Which of the crystals that contain calcium has the wanted formation energy

We seek, among 8 crystals that contain calcium, one with a formation energy of -0.469 eV/atom (tolerance 0.100 eV/atom). Candidates are calculated one by one with PBEsol in GPAW.

The candidates and their volumes per atom, as found in earlier calculations, are given in the table.

```
candidate	volume per atom (Å³)
Ca2ZnF6 (Immm)	12.3
CaBi2 (Cmcm)	29.9
CaZrAl2O6 (P4/mmm)	9.8
SrCaTi2O6 (P4/mmm)	11.6
CaCd2BiAs (P3m1)	26.5
Ca2SO (P4/mmm)	18.5
Ca2Cd6SiGe (P4mm)	22.7
CaGeCS (Pmm2)	19.5
```

Earlier results suggest that, for crystals that contain calcium, a larger volume per atom usually comes with a higher formation energy, so we choose accordingly.

Starting with Ca2ZnF6, the calculated formation energy is -3.321 eV/atom. The value is too low. Moving to a larger volume per atom, CaCd2BiAs (26.5 Å³) gives -0.431 eV/atom. We have found the crystal matching -0.469 eV/atom, after two runs.